## Search among crystals that contain barium for a specified maximum zone-centre phonon frequency without LO shift

The aim was to find which of 10 crystals that contain barium has a maximum zone-centre phonon frequency without LO shift of 349 cm⁻¹ to within 20 cm⁻¹. Candidates were calculated one after another with VASP at the PBEsol level. Below, the bulk modulus known from earlier calculations is tabulated for each of the candidates.

```
candidate	bulk modulus (GPa)
BaW2O6 (P-31m)	92.90
BaSe3 (P-42_1m)	35.96
BaAlSiH (P3m1)	53.49
Ba2YNbO6 (Fm-3m)	148.52
BaAlSn (P-6m2)	41.23
BaAlGe (P-6m2)	47.51
Ba2MgS3 (P-3m1)	52.94
BaClF (P4/nmm)	48.26
BaSnF6 (R-3m)	55.05
BaZr2PbO6 (Pmm2)	144.55
```

Candidates were selected with the help of earlier results for crystals that contain barium, which show that a higher bulk modulus mostly coincides with a higher maximum zone-centre phonon frequency without LO shift.

Initially, BaAlSn was calculated, and its maximum zone-centre phonon frequency without LO shift was found to be 309 cm⁻¹. This result is too low, so a crystal with a higher bulk modulus was chosen next: BaAlGe, whose bulk modulus is 47.51 GPa. It gave 340 cm⁻¹. Agreement within the tolerance was thereby obtained, and the search among the crystals was ended after two runs.